We look for the biaxial strain in the (001) plane that gives BaSe (rock salt) a Debye temperature of 218.9 K, within 0.4 K. Each run is a PBEsol calculation in Quantum ESPRESSO. Runs were possible at a fixed set of settings only. These were -1.5, -0.75, 0, +0.75 and +1.5 %.

We start at 0 %. The result is 215.1 K.
That is too low. One run does not show which way to go, so we try +1.5 %. It gives 210.6 K.
Draw a straight line through the last two points. It reaches the target near -1.27 %. At -1.5 %, the nearest option, the result is 219.0 K.
The value is within the tolerance. No further runs are needed.

Below is a list of every run, from first to last.

```
strain (%)  elastic Debye temperature (K)
0                                   215.1
1.5                                 210.6
-1.5                                219.0
```